# Selecting from crystals that contain selenium by formation energy

Among 12 crystals that contain selenium, we look for one with a formation energy of -0.342 eV/atom within 0.030 eV/atom, calculating candidates one at a time with PBE+D3(BJ) in VASP.

Previously calculated volumes per atom of the candidates are given in the table below.

```
candidate     structure  volume per atom (Å³)
Sb2SeSI2         P2_1/m                 29.77
SnSeS        I2_12_12_1                 28.26
WMoTeSe3           C2/m                 20.92
TiPt2Se6          P-3m1                 20.49
As2Te2Se            R3m                 25.18
ZrTa2PtSe8           C2                 21.80
TaNbSeS3             Pm                 19.51
V2Mo2SeS7            Pm                 17.15
Sn4SeS7              Cm                 22.93
HfTiSe4            C2/m                 22.39
TaSn2Te3Se3        P3m1                 26.22
ReMo3Se8           Imm2                 19.60
```

Among crystals that contain selenium, a larger volume per atom has mostly gone with a higher formation energy in earlier results. The choice is guided by this. TaNbSeS3 comes first and gives -1.079 eV/atom. Too low. The next candidate has a larger volume per atom: SnSeS, at 28.26 Å³, gives -0.346 eV/atom. This is the crystal sought, and the search ends.